The question was which of 12 crystals that contain indium has a maximum zone-centre phonon frequency without LO shift of 126 cm⁻¹, to within 20 cm⁻¹. I calculated the maximum zone-centre phonon frequency without LO shift for one candidate at a time with PET-OMat-S in UPET.

For guidance, the table below gives the known mean atomic mass of each candidate.

| candidate | structure | mean atomic mass (u) |
|---|---|---|
| In6Sb5As | P-4m2 | 114.4 |
| AlIn3Sb4 | P-43m | 107.3 |
| InNiSn | Amm2 | 97.4 |
| InP | rock salt | 72.9 |
| Ga3InAsN3 | Cm | 55.1 |
| In4Ni3Sn | P4mm | 94.3 |
| In2Ni2Pd | P3m1 | 90.7 |
| ScInCo6N2 | P4/mmm | 54.1 |
| Rb2InAuI6 | P4/mmm | 124.4 |
| Cr6InSi | Pm-3 | 56.9 |
| Zr2ZnInNi | Cmmm | 84.3 |
| GaIn2As2N | Imm2 | 77.2 |

Within crystals that contain indium, earlier results point to a lower maximum zone-centre phonon frequency without LO shift for those with a higher mean atomic mass in most cases, so I used that as a guide.

GaIn2As2N was calculated first and gave a maximum zone-centre phonon frequency without LO shift of 471 cm⁻¹. That is too high, so the next candidate had a higher mean atomic mass: Rb2InAuI6, at 124.4 u. It gave 133 cm⁻¹. So this is the crystal in question, and the search ended after two runs.